The aim is to find the biaxial strain in the (001) plane at which Al4NiCu2Pt (Pmmm) has a strain normal to the plane of −1.62 %, within 0.30 %. The strain normal to the plane is calculated with PBE in CP2K. Calculations are available only at -2, -1, +1 and +2 %.

At +2 %, the first run yields −2.62 %.
Given that a crystal that is stretched in a plane usually gets thinner across it and that the present value is too low, the next run uses +1 %. Its result is −1.43 %.
At +1 % the value is −1.43 %, which meets the target of −1.62 %. The search took two runs.
An exact value of −1.62 % corresponds, by interpolation between the runs, to about +1.16 %.